Here the share of As replaced by Sb serves as the setting to be tuned. The goal is a maximum zone-centre vibration frequency of 356.97 cm⁻¹ for AlAs (zinc blende), within 3.00 cm⁻¹, as calculated with r2SCAN in VASP 6.6.1. The available runs cover the settings 0, 25, 50, 75 and 100 %. No other setting can be run.

At 25 %, the result is 393.45 cm⁻¹. This value is too high. A single run does not show which way to go, so a second run is made at 0 %. It gives 395.72 cm⁻¹. This step went in the wrong direction. A run at 50 %, on the other side, yields 374.97 cm⁻¹. A linear estimate puts the target at roughly 93 %. The nearest setting, 100 %, gives 343.17 cm⁻¹. Drawing a straight line through the last two points places the target near 78 %. At 75 %, the nearest setting, the result is 357.74 cm⁻¹. This value is within the tolerance. The search ends after five runs.